# Searching among crystals that contain magnesium for a given bulk modulus

The task is to find, among 14 crystals that contain magnesium, a crystal with a bulk modulus of 83.94 GPa, to within 4.00 GPa. Each candidate is calculated separately with PW91 in SIESTA 5.4.2.

For every candidate, the volume per atom is already known from earlier calculations. Here they are.

```json
[
  {"candidate": "MgGeN2", "structure": "R3m", "volume per atom (Å³)": 12.596},
  {"candidate": "Mg3P2", "structure": "P-3m1", "volume per atom (Å³)": 20.106},
  {"candidate": "MgZn2", "structure": "cubic Laves", "volume per atom (Å³)": 16.135},
  {"candidate": "MgGeN2", "structure": "P3m1", "volume per atom (Å³)": 12.596},
  {"candidate": "MgO", "structure": "zinc blende", "volume per atom (Å³)": 12.413},
  {"candidate": "MgW2", "structure": "cubic Laves", "volume per atom (Å³)": 18.364},
  {"candidate": "MgTe", "structure": "zinc blende", "volume per atom (Å³)": 34.878},
  {"candidate": "KMgSb", "structure": "P4/nmm", "volume per atom (Å³)": 32.631},
  {"candidate": "MgCdAsCl", "structure": "P-6m2", "volume per atom (Å³)": 26.508},
  {"candidate": "MgZnIn4O8", "structure": "F-43m", "volume per atom (Å³)": 13.430},
  {"candidate": "MgO", "structure": "wurtzite", "volume per atom (Å³)": 12.339},
  {"candidate": "MgO", "structure": "Pm-3n", "volume per atom (Å³)": 15.183},
  {"candidate": "Mg2CdSb2", "structure": "P-3m1", "volume per atom (Å³)": 27.743},
  {"candidate": "MgSe", "structure": "rock salt", "volume per atom (Å³)": 21.237}
]
```

We can make use of earlier results for crystals that contain magnesium. In those, the volume per atom and the bulk modulus mostly move in opposite directions, so a larger volume per atom points to a lower bulk modulus.

We start the search with Mg3P2 and obtain 60.14 GPa.

The value is below the target. We therefore choose MgZn2, which has a smaller volume per atom of 16.135 Å³, and obtain 87.81 GPa.

That value is near enough to the target, and we stop here with this crystal.